Which of 14 point defects in crystals that contain arsenic has a change in volume per atom of 3.933 %, within 0.300 %? We calculate the change in volume per atom one candidate at a time with LDA in GPAW.

Here is the distance to the site's neighbours of each candidate, as found in earlier calculations.

```
candidate   crystal structure                                                              defect  mean distance to neighbours (Å)
B3SbAs2                  Imm2                                          Ge-doped, cell of 30 atoms                             2.08
Al4AsP3                  Amm2  C-doped, −1.2% biaxial strain in the (001) plane, cell of 32 atoms                             1.97
AlGaInAs3                Pmm2                                          Ge-doped, cell of 24 atoms                             2.48
Al3As2P                  Imm2                                          Ge-doped, cell of 30 atoms                             2.43
InAs              zinc blende                                                            12.5% Re                             2.36
AlIn2SbAs2               Imm2                                                              25% Te                             2.80
Al5AsP4                   R3m                                           S-doped, cell of 40 atoms                             2.41
Al4GaAs5                 Imm2                                                              10% Ge                             2.43
Ta2AsP                   Imm2                                                              25% Hf                             2.59
Al3BAs4                   R3m                                          Zn-doped, cell of 32 atoms                             2.37
AlInAsP                   R3m                                          Ge-doped, cell of 28 atoms                             2.47
AlGa5As5P                P3m1                                                              20% Te                             2.67
Al3In2AsP4               Imm2                                                              25% Si                             2.53
Rh2As            antifluorite                                                              25% Sb                             2.54
```

For point defects in crystals that contain arsenic, earlier results suggest a simple guide: a larger distance to the site's neighbours usually comes with a larger change in volume per atom.

The first candidate is S-doped Al5AsP4, with a change in volume per atom of -1.043 %.

With the result below the target, the next choice is AlIn2SbAs2 with 25% Te, which has a larger distance to the site's neighbours of 2.80 Å. Its result is 5.567 %.

From a straight line through the last two points, the target should sit at a distance to the site's neighbours of about 2.70 Å. AlGa5As5P with 20% Te, at 2.67 Å, is the closest one left and gives 5.554 %.

Since the result is above the target, we pick a crystal with a smaller distance to the site's neighbours, namely Rh2As with 25% Sb (2.54 Å). It gives 4.018 %.

That matches the target of 3.933 %, so this is the crystal we were looking for, found after four runs.